**A crystal with the wanted volume per atom among crystals of space group Cm**

Task: among 14 crystals of space group Cm, locate one whose volume per atom lies within 0.40 Å³ of 25.13 Å³. Each candidate gets its own PBE+D3(BJ) calculation in VASP.

For guidance we list the known mean atomic mass of each candidate:

\begin{tabular}{lr}
\hline
candidate & mean atomic mass (u) \\
\hline
Sn4Se5S3 & 80.5 \\
Ta2WMoS8 & 74.8 \\
AlInSe3 & 75.7 \\
Ta2Se3S & 105.1 \\
SrZrC2I2 & 76.1 \\
V2SbAsS6 & 49.1 \\
Bi4Te3S3 & 131.5 \\
Sb6Te6Se2S & 112.4 \\
Ta2NbTe6 & 135.6 \\
ZrHfSe2S2 & 82.0 \\
Sb4Se3S3 & 82.0 \\
Mo2SeS3 & 61.2 \\
SbPN2Cl4 & 40.3 \\
Sb4Te3Se2S & 106.0 \\
\hline
\end{tabular}

The choice follows a trend from earlier results: in crystals of space group Cm, the mean atomic mass and volume per atom mostly rise together, so a higher mean atomic mass points to a larger volume per atom.

First candidate: Ta2WMoS8. Its volume per atom comes out at 18.06 Å³. Too low. We pick Ta2NbTe6 with a higher mean atomic mass of 135.6 u and obtain 25.10 Å³. This crystal fits 25.13 Å³, so the search closes after two runs.